To determine at which pressure the mean nearest-neighbour distance of In3Au3Sb2N2 (P4mm) comes to 2.4051 Å (within 0.0008 Å), we performed a series of MACE-MPA-0 calculations with MACE 0.3.16. Runs can be carried out only at 0, 0.5, 1 and 2 GPa, with no intermediate settings.

We began at 0 GPa, which yields 2.4095 Å. It is known that pressure usually brings the atoms closer together. As the value reached so far is too high, the search moves to the side this points to, where 1 GPa gives 2.4006 Å. According to a linear estimate from the last two runs, the target is reached at about 0.49 GPa. At 0.5 GPa, the closest available setting, we find 2.4050 Å. This agrees with the target of 2.4051 Å within the tolerance, and the search therefore ends here.